We need the strain along [001] under uniaxial stress that brings the volume per atom of CsCaBr3 (cubic perovskite) to 38.802 Å³, within 0.020 Å³. Runs are made with CHGNet 0.3.0 in the chgnet package. We can run at -0.5, 0, +0.5 and +1 % and at no other setting.

We begin at −0.5 % and get 38.451 Å³. The last result was too low. The next step follows because stretching a crystal usually gives it more volume. It is 0 %, which gives 38.562 Å³. A straight line through the last two runs reaches the target at about +1.08 %. The nearest available setting is +1 %. It gives 38.800 Å³. The result is close enough to 38.802 Å³. The search ends here, after three runs.